### Co3Ir (Pmm2): setting the volume per atom by changing the share of Co replaced by Rh

At which share of Co replaced by Rh does the volume per atom of Co3Ir (Pmm2) reach 12.5 Å³, within 0.1 Å³? Calculations with PET-OMat-S in UPET 0.3.1 answer this. Only the values 0, 33.3, 66.7 and 100 % can be sampled in the calculations.

The starting point is 100 %. It gives 14.2 Å³. Run one used the outermost setting, and the value came out too high. The remaining settings are all on one side. The search moved to 66.7 %. This run gave 13.6 Å³.

From a straight line through the last two points, the target lies at about 6 %. The run at 0 % gives 11.9 Å³. The last two runs, joined by a straight line, point to about 24 %. At 33.3 %, the nearest available setting, the result is 12.6 Å³. The value is within the tolerance. No further runs are needed. The search took four runs.

All runs described above are listed below in the order they were made.

\begin{tabular}{lr}
\hline
share replaced (\%) & volume per atom (Å³) \\
\hline
100 & 14.2 \\
66.7 & 13.6 \\
0 & 11.9 \\
33.3 & 12.6 \\
\hline
\end{tabular}